It is to be determined which of 15 crystals that contain caesium reaches a band gap of 4.9 eV, with a tolerance of 0.2 eV. The calculations are run one candidate at a time in VASP 6.6.1, with mBJ. The calculations were done on structures that had previously been relaxed with r2SCAN. Known values of mean atomic mass for all candidates are given in the following table.

| candidate | structure | mean atomic mass (u) |
|---|---|---|
| CsCdAs3O6 | R3 | 51 |
| CsTlCl3 | Fm-3m | 89 |
| CsZnAs3O6 | R3 | 47 |
| Cs2SnPbF6 | P4/mmm | 71 |
| Cs6IClO2 | P-6m2 | 99 |
| CsCuO | I4/mmm | 71 |
| Cs2TeI3Cl3 | Fmm2 | 98 |
| Cs3TaO8 | I-42m | 59 |
| Cs2LiInCl6 | R-3m | 60 |
| CsLuTi2O6 | Amm2 | 50 |
| Cs2TeCl6 | Fm-3m | 67 |
| Cs2O | R-3m | 94 |
| CsSnI3 | cubic perovskite | 126 |
| Cs2Se3 | Cmc2_1 | 101 |
| CsAlSiO4 | P6_3 | 36 |

For crystals that contain caesium, earlier results indicate that the band gap is mostly smaller when the mean atomic mass is higher. This trend was applied when selecting candidates.

The search is started with Cs2O. Its band gap is found to be 2.8 eV. With the result below the target, Cs2LiInCl6 is calculated next, as its mean atomic mass of 60 u is lower. This yields 4.8 eV. This crystal matches the target of 4.9 eV within the tolerance and is taken as the result of the search.